### Exercise: matching a density within a set of crystals of space group I-42d that contain nitrogen

Using UPET 0.3.1 and PET-MAD-S 1.6, the density of 15 crystals of space group I-42d that contain nitrogen is calculated candidate by candidate until one reaches 6.12 g/cm³ within 0.20 g/cm³. We start from the mean atomic mass, which is known for all candidates:

| candidate | mean atomic mass (u) |
|---|---|
| InAlN2 | 42 |
| MgSiN2 | 20 |
| Hf2GeN4 | 69 |
| NaSbN2 | 43 |
| GeSn2N4 | 52 |
| CuAsN2 | 42 |
| ScAlN2 | 25 |
| TiSi2N4 | 23 |
| CuBiN2 | 75 |
| CuPN2 | 31 |
| HfGe2N4 | 54 |
| ZrSi2N4 | 29 |
| CaGeN2 | 35 |
| Si2GeN4 | 26 |
| Ge2SnN4 | 46 |

Here we rely on earlier results for crystals of space group I-42d that contain nitrogen, in which a higher mean atomic mass mostly goes together with a higher density.

A first calculation on NaSbN2 returns 4.61 g/cm³. Too low, then. Next is HfGe2N4, whose mean atomic mass of 54 u is higher, and it yields 7.65 g/cm³. A straight line through the last two results puts the target at a mean atomic mass of about 48 u. Of the remaining candidates, Ge2SnN4 (46 u) comes nearest and gives 6.10 g/cm³. That result matches the target of 6.12 g/cm³, and the search stops after three runs.